Among 13 crystals of space group P2/m, a crystal with a minimum direct gap of 1.03 eV, within 0.09 eV, was sought by calculating the minimum direct gap of one candidate after another with PBEsol in VASP 6.6.1. The table below lists the candidates together with their formation energy, taken from earlier calculations.

```
candidate     formation energy (eV/atom)
Sc4Al2GaInN8                     -1.2727
ScAlGaInN4                       -0.7875
Pb8Se5S3                         -0.5379
Sc5InN6                          -1.6945
HfGe2SnO8                        -2.1913
ZrHf3S8                          -1.4926
KSc2AgSe4                        -1.2988
YGa2InN4                         -0.4633
Si2GeSnO8                        -2.2090
Li4ScNbN4                        -1.1263
ZrHf3O8                          -3.5967
HfTi3O8                          -3.2424
RbLaMg4As4                       -0.8033
```

In earlier results for crystals of space group P2/m, the minimum direct gap mostly falls as the formation energy rises, and this relation guided which candidate came next. Starting with RbLaMg4As4, the calculation gives a minimum direct gap of 0.93 eV. Too low a value calls for a lower formation energy, so Li4ScNbN4, with -1.1263 eV/atom, follows and gives 0.99 eV. This crystal is therefore the one that was sought, and the search ended there.